This entry seeks the biaxial strain in the (100) plane at which Ga5In2Sb5As2 (Cm) has a volume per atom of 30.033 Å³. A deviation of 0.040 Å³ is accepted. The runs use PET-OMat-S in UPET. The permitted settings are -1, -0.5, 0, +0.5 and +1 %. Runs at other settings are not possible.

The search starts at 0 %. The value there is 29.849 Å³. It is known that stretching a crystal usually gives it more volume. The value reached so far is too low. The next run therefore uses +0.5 %. Its result is 30.054 Å³. This lies within the tolerance, and the search ends. Interpolating between the runs gives about +0.449 % for exactly 30.033 Å³.